We have 9 sheets that contain selenium and want the one whose minimum direct gap is 2.1 eV, within 0.1 eV. Each candidate gets its own PW91 calculation in GPAW 26.7.0, one after another.

The earlier calculations give us the mean nearest-neighbour distance of every candidate, as the table shows:

| candidate | mean nearest-neighbour distance (Å) |
|---|---|
| TiTeSe | 2.6467 |
| Ga2SeS | 2.4346 |
| TiSeS | 2.4880 |
| WSe2 | 2.5481 |
| ScInTeSe2 | 2.7751 |
| HfTeSe | 2.7702 |
| ZrTeSe | 2.7811 |
| ScBiTeSe2 | 2.8531 |
| In2SeS | 2.6094 |

Among earlier results for sheets that contain selenium, those with a larger mean nearest-neighbour distance mostly have a smaller minimum direct gap, so that is what guides the choice here.

Beginning with TiTeSe, we get a minimum direct gap of 0.6 eV. Since that is too low, TiSeS, with a smaller mean nearest-neighbour distance of 2.4880 Å, is next. Result: 1.0 eV. We're below the target, so we pick Ga2SeS, whose mean nearest-neighbour distance of 2.4346 Å is smaller. That gives 2.1 eV. This is the one we wanted, and the search ends after three runs.